Using MACE-MPA-0 in MACE, we go through 10 crystals of space group P4/mmm that contain bromine one at a time, looking for a shear modulus of 30.0 GPa within 1.0 GPa.

From earlier calculations we already know the volume per atom of each candidate:

| candidate | volume per atom (Å³) |
|---|---|
| Cs2IBr | 46.358 |
| SbBrO2 | 20.861 |
| CaMnPBr | 23.420 |
| InSb2BrO4 | 16.038 |
| CsPbBrCl2 | 39.852 |
| LaSc2S4Br | 30.114 |
| CsSnI2Br | 46.677 |
| CsPbBr2Cl | 41.638 |
| Y2PBr3 | 30.462 |
| LiAgBrCl | 22.204 |

Earlier results give a guide for crystals of space group P4/mmm that contain bromine: when the volume per atom is larger, the shear modulus is mostly lower. The first candidate is CsSnI2Br, and its shear modulus comes out as 8.3 GPa. Below the target, so we choose Y2PBr3, whose volume per atom of 30.462 Å³ is smaller, and obtain 25.5 GPa. Drawing a straight line through the two latest results, we expect the target near a volume per atom of 26.220 Å³. We take CaMnPBr (23.420 Å³) and get 30.1 GPa. So this is the crystal we wanted, and the search ends here.